Which of 14 crystals of space group R-3m has a mean nearest-neighbour distance of 2.906 Å, within 0.040 Å? I calculated the mean nearest-neighbour distance for one candidate at a time, using MS2 in VASP. The table gives the known mean atomic mass of each candidate.

```
candidate  mean atomic mass (u)
Hf2CN                        96
Ca2N                         31
CaCN2                        20
CuBiBr4                      99
MnS                          43
AgBiTe2                     143
CuBiCl4                      69
LiAlO2                       16
Zr2CN                        52
CaAs2C                       50
Sb                          122
CsLuS2                       93
SiGe                         50
CuBiF4                       58
```

Earlier results for crystals of space group R-3m point to a rule that holds for most of them: a higher mean atomic mass goes with a larger mean nearest-neighbour distance. The candidates were picked on that basis. For Zr2CN, the first candidate, the result is 2.315 Å. The result is below the target, so I took CuBiBr4, with a higher mean atomic mass of 99 u. It gives 2.536 Å. The value is too low, so a higher mean atomic mass is needed. AgBiTe2, at 143 u, gives 3.000 Å. A straight line through the last two results puts the target at a mean atomic mass of about 134 u. Of those left, Sb comes nearest (122 u), and it gives 2.932 Å. That meets the target of 2.906 Å, and the search stops after four runs.